In this exercise we look among 10 crystals of space group I-4 for one with a volume per atom of 14.036 Å³, within 0.400 Å³. The volume per atom is calculated for one candidate at a time with r2SCAN in VASP 6.6.1. For each candidate we already know the mean atomic mass, as listed below.

```
candidate,mean atomic mass (u)
In2CdS4,67.2
CuAg2AsS4,60.3
Al2CdSe4,68.9
NaLaW2O8,54.8
Ga2CdSe4,81.1
GaIn4P5,68.4
LiGa2CuSe4,65.7
ZnAu2GeTe4,130.3
In2CdSe4,94.0
In2HgTe4,134.4
```

Since earlier results for crystals of space group I-4 show that those with a higher mean atomic mass mostly have a larger volume per atom, we let the mean atomic mass guide our choice.

We start with GaIn4P5, whose volume per atom comes out as 24.514 Å³.

The result lies above the target. Following the rule of thumb, we pick a crystal whose mean atomic mass is lower, namely NaLaW2O8 (54.8 u), and obtain 13.849 Å³.

This crystal is therefore the one we were looking for, and the search ends here.